The target is a formation energy of −0.8346 eV/atom, with a tolerance of 0.0800 eV/atom. We compute candidates from 14 crystals that contain molybdenum one after the other, using PBEsol in ABINIT.

We start from the mean atomic mass, which is known for all candidates:

```
candidate  structure  mean atomic mass (u)
Mo2GeC         P-6m2                 69.14
ZrTiMoN3        I4mm                 46.18
Al5CuWMo      P4/mmm                 59.78
Al6MoO12         R-3                 23.68
WMoPb2O8         I-4                 68.52
VMoN2           Imm2                 43.73
TaWMoP3          P-6                 92.28
TiNiWMo        F-43m                 96.59
Hf2Mo2CN3       R-3m                 75.36
VMoSi2C4        P3m1                 31.39
NbMo3O8         Cmmm                 42.40
Li2MoGeO6        R-3                 27.85
In2MoO6        P-31m                 46.84
WMoC2          P-6m2                 75.95
```

Earlier results indicate that, among crystals that contain molybdenum, the formation energy is mostly higher when the mean atomic mass is higher. We let this guide the search.

Candidate one is VMoN2, which yields −1.0151 eV/atom.

Too low. Next comes In2MoO6, with a higher mean atomic mass of 46.84 u. We obtain −1.6662 eV/atom.

The result for In2MoO6 moves away from the target, against the rule of thumb. The mean atomic mass is not all that counts. We continue the search. Since the result is too low, we go to a higher mean atomic mass: WMoPb2O8, at 68.52 u, gives −1.8976 eV/atom.

The rule of thumb fails for WMoPb2O8, so more than the mean atomic mass matters here. We go on with the search. Since the result is too low, we go to a higher mean atomic mass: TiNiWMo, at 96.59 u, gives −0.0588 eV/atom.

Drawing a straight line through the last two results, we expect the target at a mean atomic mass of about 84.75 u. The nearest candidate left is TaWMoP3 (92.28 u), which yields −0.7617 eV/atom.

The result lies within the tolerance. We take this crystal as the answer and end the search.